Calculations with PBEsol, performed in VASP for one candidate at a time, are used to find which of 10 crystals of three elements has a minimum direct gap of 1.36 eV to within 0.10 eV. The following table gives the known mean atomic mass for every candidate.

| candidate | structure | mean atomic mass (u) |
|---|---|---|
| Si3GeO8 | P2/m | 24 |
| MgZn5Te6 | R3 | 93 |
| Na3VTe4 | P-43m | 79 |
| Cs2PtI6 | Fm-3m | 136 |
| HfTiO4 | I4_1md | 48 |
| Cu2BrCl | P3m1 | 61 |
| SiC2N4 | Pm | 15 |
| ScAlO3 | R3 | 24 |
| Ga2AsN | Cm | 57 |
| NbVO5 | Pm | 32 |

Since earlier results for crystals of three elements show a smaller minimum direct gap mostly where the mean atomic mass is higher, the candidates are chosen with this in view.

The search begins with Cu2BrCl, which gives 0.50 eV. The value is below the target. A lower mean atomic mass is therefore sought, and NbVO5 (32 u) is calculated next, giving 1.39 eV. The search among the crystals is therefore complete, with this crystal meeting the target of 1.36 eV.